Which share of P replaced by N brings the density of states near the Fermi level of ZrP (rock salt) to 0.405 states/eV per atom, within 0.006 states/eV per atom, was established by successive PBEsol calculations with Quantum ESPRESSO. Only the settings 0, 25, 50, 75 and 100 % can be examined, as the runs are restricted to these values.

A first run at 0 % produces 0.432 states/eV per atom.

With the first run placed at one end of the range of settings and its result too high, the remaining candidates all lay on one side, and the following run, at 50 %, gave 0.408 states/eV per atom. This lies within the tolerance, and the search ended there.